Using GPAW 26.7.0 with LDA, we looked for the biaxial strain in the (001) plane at which AuBr (P4_2/ncm) attains an effective electron mass of 0.58 mₑ, accepting results within 0.02 mₑ. The crystal structures had been relaxed with PBE+D3(BJ) before these calculations. Runs are available at -2.4, -1.2, 0, +1.2 and +2.4 % and at no other settings.

The first run, at 0 %, gives 0.69 mₑ.
This is too high, and a single run does not tell us which way to go, so we made a second run at -2.4 %. It gives 0.57 mₑ.
The result falls within the tolerance, so this setting is the one we keep.
If we interpolate between the calculated points, a value of exactly 0.58 mₑ corresponds to about -2.20 %.